Take PbS (rock salt). Which biaxial strain in the (001) plane gives it a volume per atom of 27.047 Å³, to within 0.070 Å³? We'll find out by running PBEsol in VASP. We can't pick any setting we like. We can run at 0, +1, +2 and +3 %, and only there.

The first run is at +1 %, and it gives 26.158 Å³. Our value is too low. Because stretching a crystal usually gives it more volume, the next step is +2 %. It gives 26.622 Å³. Draw a straight line through the last two runs. It hits the target at about +2.9 %. The nearest setting we can use is +3 %. There we get 27.089 Å³. Close enough to 27.047 Å³. We can stop.

Let's put all the runs in one table, first to last.

| strain (%) | volume per atom (Å³) |
|---|---|
| 1 | 26.158 |
| 2 | 26.622 |
| 3 | 27.089 |